**Matching a wanted maximum zone-centre phonon frequency without LO shift within crystals of space group P4/mmm that contain fluorine**

Using SevenNet-l3i5 in SevenNet, we calculate the maximum zone-centre phonon frequency without LO shift of 12 crystals of space group P4/mmm that contain fluorine one after the other until one of them comes within 10.0 cm⁻¹ of 313.6 cm⁻¹.

From earlier calculations, the bulk modulus of each candidate is already known. The values are listed below.

```
candidate  bulk modulus (GPa)
KCuF2                    43.0
Nb4TlO5F                117.7
NaNb4O5F                147.7
NbSF2                    96.5
Ag2ClF                   45.8
RbNb4O5F                141.1
Al2GaF9                 119.7
NbSeF2                   97.6
YHF2                     74.0
NbTeF2                   83.5
CdPbF4                   76.0
TaTeF2                   87.1
```

Earlier results suggest a useful rule for crystals of space group P4/mmm that contain fluorine: those with a higher bulk modulus mostly have a higher maximum zone-centre phonon frequency without LO shift. The search followed this rule. Our first candidate, YHF2, gives a maximum zone-centre phonon frequency without LO shift of 1589.1 cm⁻¹. Too high, so we move to a lower bulk modulus. The candidate KCuF2 has 43.0 GPa and gives 319.6 cm⁻¹. This crystal is the one the search was after. Finding it took two runs in total.